## Finding a target maximum atomic spin moment within films that contain palladium

Among 10 films that contain palladium, I search for a maximum atomic spin moment of 3.000 μB within 0.100 μB, using LDA in SIESTA 5.4.2 for one candidate after another. Before these calculations, the structures were relaxed with PBEsol. Earlier calculations provide the density of states near the Fermi level for each candidate, as follows.

```
candidate,crystal structure,film,DOS within 0.2 eV of the Fermi level (states/eV per atom)
CoPd(100),Pmmn,9.2 Å,1.104
Ti3Au2Pd(110),–,"7 Å, Pd at the surface",1.372
Ni3Pd(100),Pmmn,8.3 Å,1.984
MnFeNiPd(110),Pmm2,4.3 Å,0.943
Fe2PdPt(110),Pmmm,4.3 Å,0.924
Co2PdPt(001),–,"9 Å, Pd at the surface",1.364
MnPdTe2(10-10),P-3m1,10.7 Å,0.557
Co3PdPt2O6(010),C2/m,12.7 Å,0.465
Co4NiPd2(100),–,"10 Å, Ni at the surface",1.196
Co4Pd2Ir(100),–,"10 Å, Ir at the surface",1.197
```

For films that contain palladium, a higher density of states near the Fermi level has mostly gone with a smaller maximum atomic spin moment in earlier results, and this guided my choice.

The first candidate is MnPdTe2(10-10), with a maximum atomic spin moment of 3.714 μB. That is too high, so I take a crystal with a higher density of states near the Fermi level next: Fe2PdPt(110), with 0.924 states/eV per atom. It gives 3.025 μB. This crystal meets the target of 3.000 μB, which ends the search.